Matching a target minimum direct gap within a set of crystals of three elements

The task is to identify, among 12 crystals of three elements, a crystal whose minimum direct gap equals 2.978 eV within 0.100 eV. Calculations are performed with r2SCAN in VASP 6.6.1 for one candidate at a time.

The starting point is the mean nearest-neighbour distance of the candidates, taken from earlier calculations and given in the following table.

<table>
<tr><th>candidate</th><th>structure</th><th>mean nearest-neighbour distance (Å)</th></tr>
<tr><td>TlGeI3</td><td>R3m</td><td>2.89</td></tr>
<tr><td>HfSiO4</td><td>Fmmm</td><td>1.72</td></tr>
<tr><td>Si2GeN4</td><td>R3m</td><td>1.84</td></tr>
<tr><td>VAgO3</td><td>Fd-3m</td><td>1.99</td></tr>
<tr><td>AlSiP</td><td>P3m1</td><td>2.33</td></tr>
<tr><td>Al2Si2O7</td><td>C2/c</td><td>1.64</td></tr>
<tr><td>Sn2Sb2O7</td><td>Fd-3m</td><td>2.12</td></tr>
<tr><td>AgSbO3</td><td>R-3</td><td>2.07</td></tr>
<tr><td>Ga3As2P</td><td>Cmc2_1</td><td>2.39</td></tr>
<tr><td>Yb2Ti2O7</td><td>Fd-3m</td><td>2.01</td></tr>
<tr><td>TaAlO4</td><td>I-4m2</td><td>1.93</td></tr>
<tr><td>ZrSnS4</td><td>P-4m2</td><td>2.56</td></tr>
</table>

Earlier results for crystals of three elements show that those with a larger mean nearest-neighbour distance mostly have a smaller minimum direct gap, and this guides the choice of the next candidate.

For VAgO3, with which the search opens, the result is 1.275 eV. This is too low, so the next candidate should have a smaller mean nearest-neighbour distance. We choose Al2Si2O7, whose mean nearest-neighbour distance is 1.64 Å, and obtain 6.076 eV. By a straight line through the last two results, the target lies near a mean nearest-neighbour distance of 1.87 Å. Si2GeN4 comes closest among the rest (1.84 Å) and gives 3.220 eV. The straight line through the last two results hits the target near 1.86 Å in mean nearest-neighbour distance. Of the crystals left, TaAlO4 is nearest, with 1.93 Å. It comes out at 2.981 eV. With this value inside the tolerance, the crystal sought has been found, and the search ends after four runs.